# Tuning the band gap of ZrO2 (P4_2/nmc) through the strain along [110] under uniaxial stress

The target is a band gap of 5.88 eV for ZrO2 (P4_2/nmc). A deviation of up to 0.02 eV is acceptable. We change the strain along [110] under uniaxial stress and calculate with HSE06@PBE in GPAW 26.7.0. All structures had been relaxed in advance. That relaxation used PBEsol, a different method. Only the following settings can be chosen for a run: 0, +1, +2 and +3 %.

Let us start with 0 %. The result is 6.09 eV.

The first run sat at one end of the range of settings, and its result came out too high. That leaves settings on one side only. The next run, at +1 %, gives 6.00 eV.

Let us use a straight line through the last two results. It suggests about +2.3 %. The closest setting we can run is +2 %. The result there is 5.89 eV.

We have hit the target within the tolerance. The search is over.